The task is to pick out, from 13 crystals of four elements, one that has a maximum zone-centre phonon frequency without LO shift of 786.2 cm⁻¹ within 30.0 cm⁻¹. We calculate the maximum zone-centre phonon frequency without LO shift for a single candidate at a time with HSE06, run in the unnamed code.

For each candidate we also know the volume per atom from previous calculations. These values are collected in the following table.

| candidate | structure | volume per atom (Å³) |
|---|---|---|
| AlB3As3N | P3m1 | 13.6 |
| Sr2CaRuO6 | I4/m | 13.5 |
| Ba2TiTaO6 | Fm-3m | 13.1 |
| Li2Al2SeS3 | C2 | 20.6 |
| LiGaSeS | I2_12_12_1 | 21.6 |
| Hf2SiGeO8 | I-4m2 | 11.2 |
| NiCuPd4Sn2 | Pmmm | 15.1 |
| YInCO | P6_3mc | 15.5 |
| Sr2NiCuSb2 | P-6m2 | 25.9 |
| SiGeSn2O8 | I-4m2 | 10.9 |
| SrReTeO6 | P312 | 14.7 |
| BaSrZr2O6 | Imm2 | 14.3 |
| LuScV2O8 | I-4m2 | 12.2 |

For crystals of four elements, earlier results suggest that a larger volume per atom usually goes together with a lower maximum zone-centre phonon frequency without LO shift. This gives us a useful hint about which candidate to try next.

1. We begin with SiGeSn2O8, whose maximum zone-centre phonon frequency without LO shift comes out as 973.0 cm⁻¹.
2. To bring the value down toward the target, we pick a crystal with a larger volume per atom, namely AlB3As3N with 13.6 Å³. It yields 935.0 cm⁻¹.
3. A linear estimate from the last two results gives a volume per atom of about 24.2 Å³. The closest remaining candidate is Sr2NiCuSb2, at 25.9 Å³. The result is 205.4 cm⁻¹.
4. From a linear estimate based on the last two results, the target lies at a volume per atom of about 16.1 Å³. Among those left, YInCO is nearest (15.5 Å³) and gives 587.1 cm⁻¹.
5. That falls short of the target, so we move to a smaller volume per atom and calculate BaSrZr2O6 (14.3 Å³). The result is 804.9 cm⁻¹.

Since this result falls within the tolerance, we have found the crystal that matches 786.2 cm⁻¹, after five runs.